**Exercise: screening crystals of space group P4/mmm that contain germanium for a target elastic constant C12**

Exercise: search 9 crystals of space group P4/mmm that contain germanium for an elastic constant C12 of 153.0 GPa. The tolerance is 6.0 GPa. We calculate one candidate at a time with PET-OMat-S in UPET. Before starting, we collect the mean nearest-neighbour distance of each candidate. These results come from earlier calculations and appear in the table below.

| candidate | mean nearest-neighbour distance (Å) |
|---|---|
| HfZn2Ge | 2.80 |
| ZnGeTe2 | 2.94 |
| Fe6GeSnC2 | 2.04 |
| Co4NiRuGe4 | 2.50 |
| Ru6SiGe | 2.66 |
| Ir2SiGe | 2.60 |
| Fe6SiGe | 2.53 |
| Cs2GePbCl6 | 2.94 |
| Rh6SiGe | 2.67 |

We can use a trend found in earlier results for crystals of space group P4/mmm that contain germanium. In these crystals, the elastic constant C12 is mostly lower where the mean nearest-neighbour distance is larger. That guides our choice.

We start with Cs2GePbCl6. The calculation gives 9.8 GPa.

We are below the target. We therefore move to a smaller mean nearest-neighbour distance. The candidate Co4NiRuGe4 has 2.50 Å and gives 155.9 GPa.

This is within the tolerance. So this crystal is the one we were looking for.